From a set of 11 crystals that contain selenium, a crystal with an elastic constant C33 of 58.80 GPa, allowing a deviation of 2.00 GPa, is to be found. Each candidate is calculated individually in the unnamed code at the PBE level. The following table lists the volume per atom of every candidate, as known from earlier calculations.

```
candidate             volume per atom (Å³)
Mg5ZnSe6 (R3)                       26.365
MgCd2Se2S (I-4m2)                   27.512
Mg6Te2SeS3 (P31m)                   27.146
InAgSe2 (I-42d)                     28.950
ZnNiSe2 (R-3m)                      17.392
ZnCd3Se3S (R3m)                     27.120
Be3Cd3Se5S (P3m1)                   22.591
Mg3ZnSe3S (R3m)                     25.099
ZnCd5SeS5 (P3m1)                    25.632
Mg3Zn3TeSe3S2 (P31m)                24.985
SnPb2Se3 (P-3m1)                    29.325
```

Candidates are selected using a trend found in earlier results for crystals that contain selenium: those with a larger volume per atom mostly have a lower elastic constant C33. As the first candidate, Mg6Te2SeS3 is calculated, and its elastic constant C33 comes out as 68.01 GPa. This result is above the target, so a crystal with a larger volume per atom is taken next: InAgSe2, whose volume per atom is 28.950 Å³. It gives 54.91 GPa. A linear estimate from the last two results places the target near a volume per atom of 28.414 Å³. The closest remaining candidate is MgCd2Se2S, at 27.512 Å³, which yields 58.98 GPa. The target is thereby met within the tolerance, and this crystal is taken as the one looked for.